Selection by density of states near the Fermi level from crystals that contain titanium

This entry searches 12 crystals that contain titanium for a density of states near the Fermi level of 0.681 states/eV per atom within 0.040 states/eV per atom, calculating one candidate at a time by r2SCAN-L in VASP 6.6.1.

Earlier calculations give the following values of mean nearest-neighbour distance for the candidates.

```
candidate  structure  mean nearest-neighbour distance (Å)
Ti2AlW      P4_2/mmc                                2.563
HfTi2N          Cmmm                                2.115
TiPt            R-3m                                2.759
Ti2N          rutile                                2.073
TiNb2Si2      P4/mbm                                2.514
TiAlCu6         Pmm2                                2.539
TiPt            Pmma                                2.753
TiMo3N4        P-6m2                                2.147
TiCu4Ag        F-43m                                2.564
Ti2NiW        P4/mmm                                2.673
Ti2CuW        P4/mmm                                2.706
Ba2TiTaO6      Fm-3m                                2.193
```

Among crystals that contain titanium, a larger mean nearest-neighbour distance has mostly gone with a higher density of states near the Fermi level in earlier results. I let this guide which candidate to try.

Beginning with Ti2NiW, I get 0.919 states/eV per atom.

That is too high, so I turn to a crystal with a smaller mean nearest-neighbour distance: TiNb2Si2, whose mean nearest-neighbour distance is 2.514 Å. It gives 0.273 states/eV per atom.

Drawing a straight line through the two latest results, I expect the target at a mean nearest-neighbour distance of roughly 2.614 Å. Among those left, TiCu4Ag, at 2.564 Å, is nearest, and I obtain 0.689 states/eV per atom.

This crystal meets the target of 0.681 states/eV per atom, so the search ends here.